Which of 9 crystals of 5 elements has an effective electron mass of 0.327 mₑ, within 0.060 mₑ? You calculate the effective electron mass for one candidate at a time with vdW-DF-C09 in SIESTA 5.4.2. Earlier calculations give the band gap for every candidate. We collect these values in the following table.

```
candidate,structure,band gap (eV)
K4AgAuSbAs,Cm,1.1
SrCaZnWO6,Pc,3.1
ZnAg2GeTe2Se2,P1,0.4
LaYScAlO6,R3,4.5
SrHfSnPbO6,P4/mmm,1.6
SrTiSnPbO6,P4/mmm,1.8
Al4Cu2AsPSe4,C222,0.9
BaSrZrTiO6,Pmm2,2.4
SrZrSnPbO6,P4/mmm,1.6
```

We pick candidates with a simple rule that holds for crystals of 5 elements: a larger band gap usually comes with a larger effective electron mass.

For Al4Cu2AsPSe4, the first candidate, you obtain 0.189 mₑ.

That is too low, so the next candidate has a larger band gap: K4AgAuSbAs, with 1.1 eV. It gives 0.334 mₑ.

That matches the target of 0.327 mₑ, and the search ends after two runs.